### Tuning the density of CaPd5 (P6/mmm) by biaxial strain in the (0001) plane

At which biaxial strain in the (0001) plane does the density of CaPd5 (P6/mmm) reach 9.02 g/cm³, within 0.02 g/cm³? r2SCAN calculations in the unnamed plane-wave code answer this. Runs can be done only at -1.6, -0.8, 0, +0.8 and +1.6 %.

Starting point: 0 %, giving 8.85 g/cm³. So far the result is too low, and stretching a crystal usually lowers its density. The search therefore moves to -1.6 % and obtains 9.03 g/cm³. That meets the target 9.02 g/cm³ within the tolerance. Search complete after two runs.